# Adjusting pressure to reach a target mean nearest-neighbour distance in Al4SnC2 (R3m)

Calculations at the PBE+D3(BJ) level in VASP are used here to find at which pressure the mean nearest-neighbour distance of Al4SnC2 (R3m) equals 2.118 Å, within 0.002 Å. Runs are possible only at the following settings: 0, 2, 4 and 8 GPa.

A first run at 0 GPa comes out at 2.142 Å. At present the value is too high. Physics tells us that pressure usually brings the atoms closer together, so 4 GPa comes next. Its result is 2.118 Å. With this result inside the tolerance, no further runs are needed.